# The number of layers that gives GeSe (Pnma) a chosen band gap

At what number of layers does GeSe (Pnma) have a band gap of 0.810 eV, within 0.010 eV? WC runs in GPAW are used to find out. The crystal structures were relaxed beforehand with rev-vdW-DF2. The available settings are 1, 2, 3 and 4 layers, and nothing in between can be run.

The first run, at 3 layers, gives 0.866 eV. Above target. A second run at 1 layer is needed to see the direction, and it gives 1.081 eV.

The step made things worse. So the next run goes the opposite way, to 4 layers, and returns 0.808 eV. This lies within the tolerance. Done in three runs.

Listed here in chronological order are all the runs just described.

| layers | band gap (eV) |
|---|---|
| 3 | 0.866 |
| 1 | 1.081 |
| 4 | 0.808 |